### Searching films that contain tantalum for a chosen ionisation energy

We search among 9 films that contain tantalum for one with an ionisation energy of 6.722 eV within 0.080 eV, computing one candidate after the other with PBEsol in GPAW 26.7.0.

For each candidate, the table gives the mean nearest-neighbour distance known from earlier calculations.

```
candidate       crystal structure                     film  mean nearest-neighbour distance (Å)
TaCuS3(001)                  Pnma                   11.7 Å                                2.264
TaAlTeO3(001)                   –  10 Å, Te at the surface                                2.017
TaNbAs2(010)                 Imm2                    3.4 Å                                2.504
Ta2ZnO6(001)                   C2                   11.7 Å                                1.867
Ta2O5(110)                   C2/c                    9.1 Å                                1.891
TaPO5(100)                 P4/nmm                    6.5 Å                                1.641
Ta2S5(010)                   Pmmn                    7.5 Å                                2.272
LaTaSi2O8(100)              I-4m2                   10.3 Å                                1.739
TaVO5(010)                 P2_1/m                    9.3 Å                                1.788
```

Among films that contain tantalum, a larger mean nearest-neighbour distance mostly goes with a lower ionisation energy, according to earlier results. This guides our choice of candidates.

TaCuS3(001) comes first. Its ionisation energy is 5.527 eV. Too low, so we turn to a smaller mean nearest-neighbour distance and pick Ta2O5(110) (1.891 Å). The result is 6.686 eV. This meets the target 6.722 eV, so this crystal is the one we look for. The search ends after two runs.